Calculations with r2SCAN in GPAW are used to identify, among 16 films that contain indium, a crystal with an ionisation energy of 5.345 eV, within 0.050 eV. Candidates are taken one at a time.

The table below lists the band gap of each candidate as obtained in earlier calculations.

```
candidate          crystal structure    film  band gap (eV)
KInS2(11-20)                    R-3m   7.8 Å            2.9
YSc2In3N6(100)                  C2/m  20.9 Å            1.8
AlIn2As3(100)                  I-4m2   8.4 Å            1.4
InBP2(11-20)                     R3m   5.4 Å            0.2
InN(10-10)                  wurtzite  12.4 Å            0.3
InSb(110)                zinc blende  11.7 Å            0.8
Al2In2BP5(010)                    Cm   3.8 Å            2.1
InAs(110)                zinc blende  17.2 Å            0.7
Ga2InAs3(010)                   Imm2   6.2 Å            0.4
In3AsPN(11-20)                  P3m1   4.0 Å            1.8
In3SbAsP(010)                     Cm   4.4 Å            1.8
GaIn3Te2Se2(100)                  C2   4.1 Å            1.7
Al2InBP4(11-20)                 P3m1   7.5 Å            1.6
Al2InSbAs2(100)                 Imm2  10.5 Å            0.9
AlIn2SbAs2(11-20)               P3m1   4.3 Å            1.8
AlGaInAs3(11-20)                P3m1   8.3 Å            1.5
```

The choice was guided by a trend found in earlier results for films that contain indium: where the band gap is larger, the ionisation energy is mostly higher as well.

The first calculation, for Al2InSbAs2(100), yields an ionisation energy of 5.135 eV.

The result lies below the target, so AlIn2As3(100), whose band gap is larger at 1.4 eV, is calculated next. It yields 5.249 eV.

Since the result is too low, Al2InBP4(11-20) is chosen next for its larger band gap of 1.6 eV. Its calculated value is 5.454 eV.

The straight line through the two latest results indicates a band gap of about 1.5 eV. Among those left, AlGaInAs3(11-20), at 1.5 eV, is nearest. It yields 5.365 eV.

This crystal is therefore the one sought.